## Finding the pressure that gives PH2SeC8F3 (P-1) a target minimum direct gap

At which pressure does the minimum direct gap of PH2SeC8F3 (P-1) reach 1.105 eV, within 0.020 eV? This is answered here by calculations with rVV10 in the unnamed plane-wave code. For reference, the available settings are 0, 1.5, 3 and 6 GPa, and no others.

We begin at 1.5 GPa, which gives 1.325 eV. Since the result is too high and the direction is not yet known, the next run is at 0 GPa. It yields 1.441 eV. A straight line through the last two runs reaches the target at about 4.3 GPa. The nearest available setting is 3 GPa, which gives 1.240 eV. The last two points define a straight line that meets the target at about 5.0 GPa. At 6 GPa, the closest available setting, the value is 1.104 eV. This lies within the tolerance, so the search ends after four runs.